**Search over strain along [110] under uniaxial stress for a target band gap of SiO2 (P4_32_12)**

Calculations with PBE, performed in VASP 6.6.1, were used to establish at which strain along [110] under uniaxial stress the band gap of SiO2 (P4_32_12) came to 5.517 eV within a tolerance of 0.004 eV. The calculations were restricted to -2, -1, 0, +1 and +2 %, and no other settings were available.

The initial setting was 0 %, for which 5.505 eV was obtained. The value was below the target. To establish the direction of change, a second run was made at +2 %, and it gave 5.457 eV. The change had been in the wrong direction, so a run at -1 %, on the other side, followed and gave 5.526 eV. The target of 5.517 eV lay between the results for the neighbouring settings -1 % and 0 %, but neither came within the tolerance. The closer of the two was -1 %, with 5.526 eV. A straight-line interpolation between the two results placed the target at about -0.6 %.